## Screening crystals of space group P3m1 by elastic constant C44: a guide for beginners

Our question is which of 14 crystals of space group P3m1 has an elastic constant C44 of 15.59 GPa, allowing a tolerance of 0.60 GPa. We calculate the elastic constant C44 with Stillinger-Weber in LAMMPS, one candidate after another.

Before we start, it helps to look at what earlier calculations tell us. The following table gives the mean nearest-neighbour distance for each candidate.

<table>
<tr><th>candidate</th><th>mean nearest-neighbour distance (Å)</th></tr>
<tr><td>Zn3HgTe4</td><td>2.66</td></tr>
<tr><td>Hg6TeSe4S</td><td>2.62</td></tr>
<tr><td>Zn2Cd3HgS6</td><td>2.43</td></tr>
<tr><td>Zn5HgTe5Se</td><td>2.61</td></tr>
<tr><td>Zn4Hg4Te3SeS4</td><td>2.46</td></tr>
<tr><td>Cd2HgTe2S</td><td>2.66</td></tr>
<tr><td>Hg2SeS</td><td>2.56</td></tr>
<tr><td>Zn2HgTe2S</td><td>2.56</td></tr>
<tr><td>Cd4TeSe2S</td><td>2.61</td></tr>
<tr><td>Cd8TeSe4S3</td><td>2.58</td></tr>
<tr><td>Zn3Cd5SeS7</td><td>2.44</td></tr>
<tr><td>Zn4TeSe3</td><td>2.48</td></tr>
<tr><td>Hg6SeS5</td><td>2.54</td></tr>
<tr><td>Hg4TeSe2S</td><td>2.62</td></tr>
</table>

A helpful pattern comes from earlier results for crystals of space group P3m1: when the mean nearest-neighbour distance is larger, the elastic constant C44 is mostly lower. We use this to decide where to look.

The first candidate is Cd4TeSe2S, and the calculation gives an elastic constant C44 of 26.92 GPa. The result is too high. Following our rule, we turn to Zn3HgTe4, which has a larger mean nearest-neighbour distance of 2.66 Å, and obtain 15.73 GPa. This crystal therefore meets the target of 15.59 GPa within the tolerance, and the search stops after two runs.